Which of the crystals that contain tin has the wanted maximum zone-centre phonon frequency without LO shift

Which of 10 crystals that contain tin has a maximum zone-centre phonon frequency without LO shift of 277.29 cm⁻¹, within 20.00 cm⁻¹? The maximum zone-centre phonon frequency without LO shift is calculated with PET-OMat-S+D3(BJ) in UPET, one candidate at a time.

The table below lists the bulk modulus of each candidate, taken from earlier calculations.

```
candidate  structure  bulk modulus (GPa)
Li2WSnO6          R3               134.8
HfSn2Se5S         Cm                35.6
GeSnSe3S        P3m1                42.3
Si3Ge6Sn5        R3m                50.8
ZrSn3S8         P2/m                38.5
Sn3N4          I-43d                70.6
Mg2SiSnN4        I-4               149.0
Ge3Sn3N8        Imm2               186.3
GeSnO4          Cmmm               196.9
GeSnSe2S2         Pm                38.3
```

In earlier results for crystals that contain tin, crystals with a higher bulk modulus mostly show a higher maximum zone-centre phonon frequency without LO shift, and the candidates are chosen accordingly.

Starting with Si3Ge6Sn5, the maximum zone-centre phonon frequency without LO shift comes out as 368.65 cm⁻¹.

Since the result is too high, GeSnSe2S2 is chosen for its lower bulk modulus (38.3 GPa). It gives 324.87 cm⁻¹.

Too high. Next comes HfSn2Se5S, whose bulk modulus is lower at 35.6 GPa, and it gives 282.05 cm⁻¹.

This matches the target of 277.29 cm⁻¹ within the tolerance, and after three runs the crystal sought has been found.